Calculations with r2SCAN in VASP 6.6.1 are used to find at which biaxial strain in the (010) plane the in-plane stress of WMo (Cmmm) comes to -11.38 GPa, within 1.00 GPa. Runs could be performed at -2, -1, +1 and +2 % and at no other settings.

A first calculation at +1 % gives 4.66 GPa.

The value so far was too high. Since more stretching needs more tensile stress, the next run moved to -2 %, which gave -11.34 GPa. The result falls within the tolerance, which concluded the search.